Which of 11 crystals of three elements has a transverse speed of sound of 1.046 km/s, within 0.100 km/s? To answer this, the transverse speed of sound was calculated one candidate at a time using PET-OMAD-S in UPET 0.3.1. From earlier calculations, the mean nearest-neighbour distance is available for every candidate, as shown in the following table.

```
candidate  structure  mean nearest-neighbour distance (Å)
TiAlMo2       P4/mmm                                2.637
Ti4NbN5         C2/m                                2.100
SrZn2Cu3      P6/mmm                                2.607
AlCuAg2       P4/mmm                                2.750
TaNbP2            Pm                                2.417
Cs3RbI4        Pm-3m                                3.780
NaGaSe2         R-3m                                2.702
IrWO4           Cmmm                                1.973
ZrTaSi2         Pmmm                                2.647
B3P2N           P3m1                                1.768
LuOs2Si2      I4/mmm                                2.526
```

Previous results for crystals of three elements reveal a tendency for a larger mean nearest-neighbour distance to accompany a lower transverse speed of sound, and the candidates were chosen with this in mind.

I started with B3P2N, and its transverse speed of sound comes out as 6.830 km/s.

The result is too high, which points to a larger mean nearest-neighbour distance. The next candidate is therefore AlCuAg2, with a mean nearest-neighbour distance of 2.750 Å, and it gives 2.043 km/s.

This is too high, so the next candidate should have a larger mean nearest-neighbour distance: Cs3RbI4, with a mean nearest-neighbour distance of 3.780 Å, which gives 1.024 km/s.

This meets the target: Cs3RbI4 gives 1.024 km/s, after three runs in total.